This search covers 11 crystals with the zinc-blende structure. It looks for a lattice parameter a of 5.43 Å, within 0.07 Å. Each run is an r2SCAN calculation in VASP for a single candidate. The candidates and their known mean atomic masses are as follows.

```
candidate  mean atomic mass (u)
BN                        12.41
AlGa                      48.35
NbAs                      83.91
AuW                      190.41
InSb                     118.29
HgSe                     139.78
ZnS                       48.72
NiO                       37.35
AlP                       28.98
ZrH                       46.12
CuO                       39.77
```

Earlier results cover crystals with the zinc-blende structure. Within this group, the lattice parameter a is mostly larger when the mean atomic mass is higher. This trend guides the next choice. The search starts with BN. The calculated lattice parameter a is 3.61 Å. The last result is too low. A crystal with a higher mean atomic mass is next. This is InSb, with a mean atomic mass of 118.29 u. It gives 6.56 Å. By a straight line through the last two points, the target needs a mean atomic mass of about 77.73 u. Of the remaining crystals, NbAs is closest with 83.91 u. It yields 5.79 Å. The last two results define a straight line. It reaches the target near a mean atomic mass of 67.84 u. ZnS is the nearest candidate left, at 48.72 u. It gives 5.39 Å. This crystal matches the target of 5.43 Å. The search is complete after four runs.